Tuning the transverse strain of CaSO4 (F-43m) by strain along [111] under uniaxial stress

Which strain along [111] under uniaxial stress gives CaSO4 (F-43m) a transverse strain of −0.81 %, within 0.08 %? Runs with RPBE in the unnamed code are used to find it. Runs are available only at -2, -1, +1 and +2 %.

The search starts at −2 %. The result is 0.77 %.

So far the result is too high. Because a crystal that is stretched in one direction usually shrinks across it, the search moved to +1 %. That run gave −0.40 %.

From a straight line through the last two runs, the target lies at about +2.1 %. At +2 %, the nearest setting, the result is −0.81 %.

No further runs are needed. The tolerance is met.